**Which of the crystals of space group I-42d has the mean nearest-neighbour distance we want**

Here we have 10 crystals of space group I-42d, and we want the one whose mean nearest-neighbour distance is 2.64 Å, within 0.01 Å. We'll compute mean nearest-neighbour distance candidate by candidate with BEEF-vdW in VASP.

Here's the mean atomic mass of each candidate, which we already know:

| candidate | mean atomic mass (u) |
|---|---|
| SnO2 | 50.24 |
| Mg2TeSe | 63.80 |
| CdSiP2 | 50.61 |
| InAgS2 | 71.70 |
| CdPbP2 | 95.39 |
| AgGaS2 | 60.43 |
| CuBiS2 | 84.16 |
| AlAgS2 | 49.74 |
| AlCuTe2 | 86.43 |
| AlAgTe2 | 97.51 |

So to pick the next candidate, we lean on what earlier results show for crystals of space group I-42d: those with a higher mean atomic mass mostly have a larger mean nearest-neighbour distance. Our first calculation is for AlAgTe2, and it gives 2.71 Å. Too high. Next is CdPbP2, whose mean atomic mass is lower at 95.39 u, and it gives 2.63 Å. So the search stops here: this crystal is the one, found after two runs.